Target: a density of 6.57 g/cm³ within 0.10 g/cm³, among 9 crystals that contain gallium. Each candidate is calculated in turn with PBEsol in VASP 6.6.1.

The candidates, with their known mean atomic mass:

```
candidate,structure,mean atomic mass (u)
GaCuO2,P-6m2,41.3
GaCuSn2O6,Pmm2,46.7
GaIn2Bi2P,I-4m2,124.7
GaTlSb2,P4/mmm,129.4
GaAgSe2,I-42d,83.9
ScGaO3,R-3c,32.5
BaHfGa2O6,P4/mmm,55.1
GaIr2Ge,P2_1/c,131.7
AlGa4As4N,I-4m2,62.0
```

The choice is guided by earlier results for crystals that contain gallium: where the mean atomic mass is higher, the density is mostly higher as well.

The search starts with BaHfGa2O6, whose density comes out as 8.19 g/cm³.

Too high. Next is ScGaO3, whose mean atomic mass is lower at 32.5 u, giving 4.69 g/cm³.

A linear estimate from the last two results places the target near a mean atomic mass of 44.6 u. The closest remaining candidate is GaCuSn2O6, at 46.7 u, giving 6.51 g/cm³.

This crystal meets the target 6.57 g/cm³ within the tolerance and ends the search after three runs.